The search covers 13 crystals of four elements, of which one with a band gap of 1.3 eV, to within 0.1 eV, is required. Each candidate is calculated individually with TASK in VASP 6.6.1. These calculations start from structures that had already been relaxed with PBEsol.

The mean atomic mass of each candidate, already known, is listed in the following table.

| candidate | mean atomic mass (u) |
|---|---|
| GaCuHg2Te4 (I-4) | 130.61 |
| ZnPb4Te4Se (R3m) | 148.36 |
| GaInSbAs (P2) | 95.31 |
| GaAgHg2Te4 (I-4) | 136.15 |
| ZnSn4Te4Se (R3m) | 112.96 |
| MnGaInTe4 (I-4) | 107.13 |
| Al2GaInN4 (R3m) | 36.82 |
| ZnHgSeS (P3m1) | 94.25 |
| GaAuHg2Te4 (I-4) | 147.28 |
| K3NaH4S4 (P1) | 22.71 |
| BaSrTi2O6 (Pmm2) | 41.67 |
| Ca2MgHg3O6 (C2/m) | 66.85 |
| Fe6SiGeSn (P-6) | 61.61 |

For crystals of four elements, earlier results suggest that a higher mean atomic mass usually accompanies a smaller band gap, and the candidates are chosen with this in mind.

For GaAuHg2Te4, the first candidate, the calculation yields 0.0 eV.

This result is too low, so a crystal with a lower mean atomic mass is taken next: ZnSn4Te4Se, with a mean atomic mass of 112.96 u. It gives 0.0 eV.

The result lies below the target. A candidate with a lower mean atomic mass is therefore selected, namely Ca2MgHg3O6, at 66.85 u, and its calculation yields 3.3 eV.

A linear estimate from the last two results suggests a mean atomic mass of roughly 94.80 u. Among the candidates left, GaInSbAs (95.31 u) is nearest, and its calculation yields 0.2 eV.

A straight line through the last two results places the target at a mean atomic mass of about 85.21 u. Of the remaining candidates, ZnHgSeS comes closest, with 94.25 u, and gives 1.3 eV.

This crystal thus satisfies the criterion, and the search ends here.